We run VASP with PBE at several values of the share of Ni replaced by Pt until the formation energy of MnFeNi5Pd (Amm2) lies within 0.004 eV/atom of -0.258 eV/atom. The setup permits runs at 0, 40, 60, 80 and 100 %. No intermediate or further settings enter the calculation.

The first run, at 60 %, gives -0.235 eV/atom. Too high. A single run gives no direction, so we add a run at 80 %, which yields -0.259 eV/atom. With this result inside the tolerance around the target of -0.258 eV/atom, the search concludes after two runs. Between the runs, linear interpolation puts the exact value of -0.258 eV/atom near 79.2 %.